The question is at which strain along [010] under uniaxial stress the volume per atom of Ta2WCN2 (Amm2) reaches 11.38 Å³, within 0.01 Å³. I answered it with PET-OMAD-S calculations in UPET. The choice is limited to -3, -1.5, 0, +1.5 and +3 %, so any answer has to be one of those.

Starting at 0 %, the run gives 11.25 Å³. The value so far is too low. Since stretching a crystal usually gives it more volume, the next setting to try is +1.5 %, and that gives 11.32 Å³.

The linear estimate through the last two runs is about +2.8 %. Running the nearest setting, +3 %, gives 11.39 Å³. That meets the target within the tolerance, and the search ends here.